At which pressure does the elastic constant C12 of BeTe (zinc blende) reach 41.25 GPa, within 1.00 GPa? We answer this with PBEsol calculations in Quantum ESPRESSO 7.5. Only the settings 0, 2, 4 and 6 GPa can be computed, and the search is restricted to them.

We start at 2 GPa and obtain 48.29 GPa. This is too high, and one run does not show which way to go. A second run at 6 GPa gives 62.72 GPa. Drawing a straight line through the last two points gives about 0.0 GPa. The nearest setting we can use, 0 GPa, yields 40.83 GPa. This is within the tolerance, so the search stops here.

Below, the runs described above are listed in the sequence in which they were made.

| pressure (GPa) | C12 (GPa) |
|---|---|
| 2 | 48.29 |
| 6 | 62.72 |
| 0 | 40.83 |